At which pressure does the lattice parameter c of HfTiO4 (I-4m2) reach 9.640 Å, within 0.020 Å? I answer this with PBEsol calculations in VASP. Keep in mind that the calculations cover just 0, 3, 6 and 12 GPa. Values in between were not computed.

At 3 GPa, the first result is 9.933 Å. The current result is too high. I use the fact that pressure usually shortens the lattice parameters to choose the side, and run 6 GPa. The result is 9.839 Å. A straight line through the last two runs reaches the target at about 12.4 GPa. The nearest setting available is 12 GPa, and it gives 9.649 Å. This is within the tolerance of the target, so I stop here after three runs.